The goal is a density of 7.226 g/cm³ for HfTi3N2 (Pmn2_1), give or take 0.020 g/cm³. The question is what biaxial strain in the (001) plane gets there. We use r2SCAN calculations in VASP 6.6.1 to find out. Runs were possible at a fixed set of settings only. These were -2.4, -1.2, 0, +1.2 and +2.4 %.

The search begins at 0 %, with a result of 7.415 g/cm³. The search tries +1.2 % next and gets 7.326 g/cm³. The reason for this choice is simple. The value was too high, and stretching a crystal usually lowers its density. A linear estimate from the last two results points to about +2.5 %. We run the closest setting, +2.4 %, and get 7.232 g/cm³. That meets the target of 7.226 g/cm³, so the search is over.